# Determination of the pressure at which MnFe6Co (Pmm2) attains a target lattice parameter a

The question addressed was at which pressure the lattice parameter a of MnFe6Co (Pmm2) attains 3.796 Å, within 0.003 Å. It was answered by PBEsol calculations performed with VASP 6.6.1. The accessible settings are restricted to 0, 4, 8, 12 and 16 GPa, and no runs are possible at any other value.

The search was started at 0 GPa. The result was 3.845 Å. A value that is too high has been obtained up to this point. Since pressure usually shortens the lattice parameters, the setting 8 GPa is selected next, and the result is 3.816 Å. Drawing a straight line through the last two points yields about 13.5 GPa for the target. The next run was therefore performed at 12 GPa, giving 3.803 Å. The last two results, joined by a straight line, place the target at about 14.2 GPa. At 16 GPa, the nearest setting available, 3.790 Å was obtained. The target of 3.796 Å is bracketed by the results for 12 GPa and 16 GPa, two neighbouring settings, yet it is not met within the tolerance by either. Of the two, 16 GPa comes closest, with 3.790 Å. If a straight line is drawn between the results, the target is reached at about 14.2 GPa.